A search among films with (110) faces for a given density of states near the Fermi level

Calculations with r2SCAN in VASP, one candidate at a time, are to find which of 10 films with (110) faces has a density of states near the Fermi level of 1.22 states/eV per atom within 0.03 states/eV per atom.

Earlier calculations give the mean nearest-neighbour distance of each candidate, as listed in the table below.

```json
[
  {"candidate": "ScZn(110)", "crystal structure": "CsCl type", "film": "11.7 Å", "mean nearest-neighbour distance (Å)": 2.859},
  {"candidate": "HfAl(110)", "crystal structure": "Cmcm", "film": "6.2 Å", "mean nearest-neighbour distance (Å)": 2.727},
  {"candidate": "Ra(110)", "crystal structure": "bcc", "film": "7.2 Å", "mean nearest-neighbour distance (Å)": 4.440},
  {"candidate": "NiIrSiGe(110)", "crystal structure": "Pmm2", "film": "4.5 Å", "mean nearest-neighbour distance (Å)": 2.380},
  {"candidate": "PtRu(110)", "crystal structure": "P4/mmm", "film": "9.5 Å", "mean nearest-neighbour distance (Å)": 2.646},
  {"candidate": "VWGe4(110)", "crystal structure": "C2/m", "film": "12.2 Å", "mean nearest-neighbour distance (Å)": 2.621},
  {"candidate": "Ir(110)", "crystal structure": "fcc", "film": "16.3 Å", "mean nearest-neighbour distance (Å)": 2.660},
  {"candidate": "NiW(110)", "crystal structure": "P4/mmm", "film": "9.3 Å", "mean nearest-neighbour distance (Å)": 2.553},
  {"candidate": "Ti2CuRu(110)", "crystal structure": "P4/mmm", "film": "6.5 Å", "mean nearest-neighbour distance (Å)": 2.570},
  {"candidate": "Nb2Cr2CN(110)", "crystal structure": "P4mm", "film": "6.4 Å", "mean nearest-neighbour distance (Å)": 2.036}
]
```

The choice is guided by earlier results for films with (110) faces, in which the density of states near the Fermi level is mostly higher where the mean nearest-neighbour distance is larger.

The calculation for Ir(110), taken first, yields 1.14 states/eV per atom.

Since the result is too low, ScZn(110) is taken next, with its larger mean nearest-neighbour distance of 2.859 Å. It gives 0.89 states/eV per atom.

Contrary to the rule of thumb, ScZn(110) lies further from the target, which shows that the mean nearest-neighbour distance does not decide alone. The search continues. Since the result is too low, Ra(110) is taken next, with its larger mean nearest-neighbour distance of 4.440 Å. It gives 1.20 states/eV per atom.

The crystal sought is thus found, its value meeting the target of 1.22 states/eV per atom within the tolerance.